**Target volume per atom for SiGeSn2 (P3m1): search over strain along [0001] under uniaxial stress**

The strain along [0001] under uniaxial stress is sought at which SiGeSn2 (P3m1) has a volume per atom of 27.805 Å³, to within 0.008 Å³. The volume per atom is calculated with GFN1-xTB using tblite. Calculations are available only at the following settings: 0, +1, +2 and +3 %.

The first run, at 0 %, gives 27.639 Å³. It is known that stretching a crystal usually gives it more volume. As the value was too low, the search moved to +2 %, and the result was 27.778 Å³.

The last step went in the right direction but not far enough. The next run, further on at +3 %, gives 27.805 Å³. This is within the tolerance, and the search was stopped after three runs.